The question: at which share of Te replaced by S does the formation energy of WMo3Te8 (Pm) reach -0.15 eV/atom, within 0.03 eV/atom? We answer it with LDA calculations in SIESTA 5.4.2. Runs are possible only at 0, 12.5, 87.5 and 100 %.

Starting at 100 % gives -0.96 eV/atom. As the first run was made at an end of the range and fell short, there is just one direction left to explore. Trying 12.5 % gives -0.24 eV/atom.

Draw a straight line through the last two points. It hits the target near 2 %. The next run is at 0 % and gives -0.17 eV/atom. This meets the target of -0.15 eV/atom. The search took three runs.